The question is at which pressure the density of ReMoS4 (P-3m1) reaches 6.91 g/cm³, within 0.02 g/cm³. This can be answered with calculations using PBE+D3(BJ) in VASP 6.6.1. The set of settings is fixed at 0, 1, 2 and 4 GPa, and runs outside that set are not possible.

The first calculation is at 0 GPa and yields 6.67 g/cm³. The value so far is too low. Since pressure raises the density, the next setting to try is 1 GPa, which gives 6.79 g/cm³. A straight line through the last two runs reaches the target at about 2.0 GPa. The nearest available setting is 2 GPa, which gives 6.90 g/cm³. That counts as a match for the target, and the search is finished after three runs.